## Searching crystals of space group Cmmm that contain tin for a target Young's modulus

Which of these 9 crystals of space group Cmmm that contain tin reaches a Young's modulus of 214.19 GPa, to within 7.00 GPa? To find out, we run r2SCAN calculations in the unnamed plane-wave code, one crystal after another. For reference, the candidates and their formation energies from earlier calculations are:

| candidate | formation energy (eV/atom) |
|---|---|
| VSnO4 | −2.212 |
| SnSiO4 | −2.233 |
| CoIr2Sn3 | −0.121 |
| HfSi2SnO8 | −2.673 |
| TiSi2SnO8 | −2.621 |
| GeSnO4 | −1.793 |
| Si2GeSnO8 | −2.259 |
| Co2IrSn3 | −0.045 |
| HfSnO4 | −2.810 |

The search draws on a trend seen in earlier results for crystals of space group Cmmm that contain tin: a higher formation energy mostly comes with a lower Young's modulus. First up is GeSnO4. The calculation gives a Young's modulus of 302.14 GPa. Above target. Going to a higher formation energy, we calculate CoIr2Sn3 (−0.121 eV/atom) and get 213.24 GPa. That matches 214.19 GPa within the tolerance, so this crystal is the one, found after two runs.